Among 13 crystals that contain molybdenum, one with a volume per atom of 17.8 Å³ (tolerance 0.3 Å³) is sought. Each candidate is calculated separately, r2SCAN in VASP.

The table lists the mean atomic mass, known beforehand, for each candidate.

| candidate | mean atomic mass (u) |
|---|---|
| Hf2NbMoN4 (P-6m2) | 75 |
| AlWMo2 (P2/m) | 101 |
| Co5Mo3 (R32) | 73 |
| WMoSe6 (P4/mmm) | 94 |
| Nb5MoAs3C3 (P3m1) | 68 |
| RuMo2N3 (P-6m2) | 56 |
| AlMo3C2 (P6_3/mmc) | 56 |
| Nb4W3Mo (Pm) | 127 |
| ZrTi2MoC4 (C2/m) | 41 |
| PtRhMo6 (P4/mmm) | 109 |
| TaCo6Mo (P-6m2) | 79 |
| Ta4NbMo (C2/m) | 152 |
| W3Mo5N8 (P3m1) | 71 |

Earlier results for crystals that contain molybdenum show that those with a higher mean atomic mass mostly have a larger volume per atom. This guides the choice of the next candidate.

TaCo6Mo is calculated first and gives 11.4 Å³.

To bring the value up, PtRhMo6 is chosen for its higher mean atomic mass (109 u). Result: 15.3 Å³.

A linear estimate puts the target at a mean atomic mass of about 128 u. Nb4W3Mo comes nearest with 127 u and yields 16.7 Å³.

Linear estimate: target near mean atomic mass 141 u. Ta4NbMo, at 152 u, is closest among those left and gives 17.7 Å³.

This crystal meets the target within the tolerance. The search stops here.